### Search for a target mean nearest-neighbour distance among crystals of space group R-3

This section identifies which of 12 crystals of space group R-3 has a mean nearest-neighbour distance of 1.5066 Å, within 0.0300 Å. The mean nearest-neighbour distance is calculated for one candidate at a time with r2SCAN in VASP 6.6.1.

For each candidate, the mean atomic mass is available in advance:

```
candidate  mean atomic mass (u)
CaPbC2O6                   36.7
TiMnO3                     30.2
TiCoO3                     31.0
La2CdNiO6                  54.5
Li2MoGeS6                  37.5
VAgO3                      41.4
AgSbO3                     55.5
W6Mo                      171.3
TlAsF6                     49.2
Sc3AlO6                    25.8
CaLa2TiO6                  46.2
C                          12.0
```

In earlier work on crystals of space group R-3, crystals with a higher mean atomic mass were mostly found to have a larger mean nearest-neighbour distance. The search uses this tendency to select candidates.

W6Mo is taken first and gives 2.7421 Å. This is too high, so a crystal with a lower mean atomic mass is taken next: Sc3AlO6, whose mean atomic mass is 25.8 u. It gives 1.9900 Å. The value lies above the target. The search therefore moves to C, with a lower mean atomic mass of 12.0 u, and obtains 1.4902 Å. C meets the target with 1.4902 Å, after three runs.